Among 12 crystals of space group Pnma, we seek one whose maximum atomic spin moment is 2.93 μB within 0.20 μB, calculating candidates one by one with PBE+U in VASP.

From earlier work, the volume per atom is available for each of the candidates, and is collected in the following table.

| candidate | volume per atom (Å³) |
|---|---|
| Ba2EuInP3 | 30.7 |
| GdOsB2 | 12.8 |
| LiCrGeO4 | 10.6 |
| LuVO3 | 11.2 |
| EuMnSi | 22.9 |
| Gd2AlGe3 | 21.8 |
| KGdF4 | 15.0 |
| MgFeSiO4 | 11.1 |
| EuPdSn | 24.7 |
| MnFeAuO4 | 12.0 |
| Gd3NiGe2 | 23.2 |
| CoNiCuO4 | 10.6 |

Earlier results for crystals of space group Pnma show that those with a larger volume per atom mostly have a larger maximum atomic spin moment, and this guides the choice of candidate.

1. First in line is EuMnSi, with a calculated maximum atomic spin moment of 6.72 μB.
2. The value lies above the target, and LiCrGeO4, whose volume per atom of 10.6 Å³ is smaller, is tried next. The result is 2.95 μB.

The result agrees with the target of 2.93 μB to within the tolerance, so this crystal is the one required.